**The density of states near the Fermi level of W (bcc) as a function of thickness of a film with (001) faces**

We look for the thickness of a film with (001) faces at which the density of states near the Fermi level of W (bcc) reaches 1.84 states/eV per atom, within 0.05 states/eV per atom, using LDA in GPAW. Only the settings 4.7, 7.9, 11 and 14.1 Å are available for runs.

At 11 Å, the first result is 0.80 states/eV per atom. That is too low, and one run does not show which way to go, so a second run follows at 14.1 Å. It gives 0.76 states/eV per atom. Turning back to the other side, a run at 7.9 Å returns 1.19 states/eV per atom. That moved toward the target without reaching it. Further on, 4.7 Å gives 1.84 states/eV per atom. Since this falls within the tolerance, no further run is needed.